Setting the volume per atom of AlCuO2 (P6_3/mmc) by varying the biaxial strain in the (0001) plane

This part of the report searches for the biaxial strain in the (0001) plane that gives AlCuO2 (P6_3/mmc) a volume per atom of 10.3 Å³, within 0.1 Å³, based on calculations with PET-MAD-S 1.6 in UPET 0.3.1. Only the settings -1.2, 0, +1.2 and +2.4 % were available for the runs.

The search begins at 0 %, where the result is 9.9 Å³.

It is known that stretching a crystal usually gives it more volume. As the current value was too low, this pointed towards +2.4 %, and that run returned 10.3 Å³.

This meets the target of 10.3 Å³ within the tolerance, which brought the search to an end.